We searched 14 crystals that contain manganese for one with a maximum atomic spin moment of 3.6 μB, to within 0.1 μB. Candidates were calculated one after the other with PBEsol in GPAW 26.7.0. The geometries entering these calculations come from a prior relaxation with PBE. The following table lists the density of states near the Fermi level of each candidate, taken from earlier calculations.

| candidate | DOS within 0.2 eV of the Fermi level (states/eV per atom) |
|---|---|
| NaLiMn2Te4 (Pm) | 0.47 |
| MnPd (R-3m) | 0.74 |
| Mn2PbSb (P-6m2) | 0.56 |
| Mn2TeSe (P4/mmm) | 0.57 |
| MnCdTe2 (P4/mmm) | 0.26 |
| Mn2CoNi (P2/m) | 1.56 |
| Mn6AlIn (Pm-3) | 1.44 |
| MnFe4Ni3Pd2 (P4mm) | 0.79 |
| Mn3Fe5Pt2 (R-3m) | 1.54 |
| ZrMn2 (cubic Laves) | 1.11 |
| Mn2BrN (R-3m) | 0.62 |
| Mn6GeSn (P4/mmm) | 1.13 |
| MnZnPI (P3m1) | 0.26 |
| MnGa (P4/mmm) | 0.49 |

The choice is guided by earlier results for crystals that contain manganese: those with a higher density of states near the Fermi level mostly have a smaller maximum atomic spin moment. Starting with Mn2TeSe, we obtain a maximum atomic spin moment of 4.1 μB. The value lies above the target. A crystal with a higher density of states near the Fermi level is therefore next: MnFe4Ni3Pd2, whose density of states near the Fermi level is 0.79 states/eV per atom. It gives 3.4 μB. Fitting a straight line to the last two results gives a density of states near the Fermi level of about 0.73 states/eV per atom for the target. The next candidate is MnPd (0.74 states/eV per atom), the nearest one remaining, which gives 3.6 μB. This crystal satisfies the target of 3.6 μB, which ends the search.